Search over biaxial strain in the (001) plane for a target minimum direct gap in Si (diamond)

At which biaxial strain in the (001) plane does the minimum direct gap of Si (diamond) come to 2.531 eV, within 0.009 eV? The question was answered with PBE calculations carried out in VASP 6.6.1. Runs are available at -2.25, -1.5, -0.75 and 0 % and at no other settings, which means the setting in question can only be one of these.

Starting at −0.75 %, the calculation gives 2.514 eV. Being too low, this value calls for a second run to settle the direction, made at −2.25 % and giving 2.431 eV. The last step went the wrong way, so the next run is placed on the other side, at 0 %, and gives 2.557 eV. Although 2.531 eV falls between the results of the adjacent settings −0.75 % and 0 %, neither lies within the tolerance, so the search ends without a match. The best available setting is −0.75 %, giving 2.514 eV, and interpolating linearly between the two results gives about −0.45 %.